Minimum direct gap of NaYC2O6 (C2) as a function of strain along [100] under uniaxial stress

The runs below seek the strain along [100] under uniaxial stress at which NaYC2O6 (C2) has a minimum direct gap of 4.720 eV, within 0.004 eV. All of them were carried out with PBE in Quantum ESPRESSO. Runs can be carried out at -1.6, -0.8, 0, +0.8 and +1.6 % and at no other settings.

The first run, at 0 %, gives 4.686 eV. The result is too low, but one run cannot show which way the setting should change, so the next calculation is done at +0.8 %. It gives 4.666 eV. A linear estimate from the last two runs places the target near -1.36 %, so the next run is made at the nearest available setting, -1.6 %. It yields 4.727 eV. Because the values at -1.6 % and 0 % lie on either side of the target, the next point is chosen at -0.8 %, between them. It gives 4.706 eV. No setting met the tolerance. -1.6 % and -0.8 % are neighbouring settings whose results lie on either side of the target of 4.720 eV, but neither comes close enough. The closer of the two is -1.6 %, with 4.727 eV, and a straight line between the two results reaches the target at about -1.33 %.

The runs described above are summarised in the table that follows, listed in the order in which they were run.

| strain (%) | minimum direct gap (eV) |
|---|---|
| 0 | 4.686 |
| 0.8 | 4.666 |
| -1.6 | 4.727 |
| -0.8 | 4.706 |